Minimum direct gap of BaTiSi3O9 (P-6c2) as a function of biaxial strain in the (10-10) plane

Target: a minimum direct gap of 3.66 eV for BaTiSi3O9 (P-6c2), to within 0.01 eV. Variable: biaxial strain in the (10-10) plane. Calculations: r2SCAN, GPAW 26.7.0. Calculations are available only at -1, -0.5, 0, +0.5 and +1 %.

Run 1: 0 %, result 3.72 eV. Too high, and with a single point the direction is undetermined. A second run at +1 % yields 3.65 eV. This is within the tolerance of the target, and the search ends. An interpolated estimate of the setting for exactly 3.66 eV is +0.857 %.